**Finding the biaxial strain in the (001) plane that gives Ti2CoSi (F-43m) a chosen density**

Let's find the biaxial strain in the (001) plane at which the density of Ti2CoSi (F-43m) hits 5.541 g/cm³, within 0.006 g/cm³. We use MACE 0.3.16 with MACE-MPA-0 for each run. The settings we can run are -2, -1, 0, +1 and +2 %, and those are the only ones available to us.

Starting at -2 %, we get 5.668 g/cm³. The value so far is too high. We know that stretching a crystal usually lowers its density, so the next setting should be on the side this points to. That is 0 %, and it gives 5.626 g/cm³. The last step helped but didn't go far enough. At +1 %, further along, we get 5.587 g/cm³. A straight line through the last two runs reaches the target at about +2.2 %. The nearest setting we can use is +2 %, and it gives 5.542 g/cm³. That is within the tolerance of the target, so the search ends here.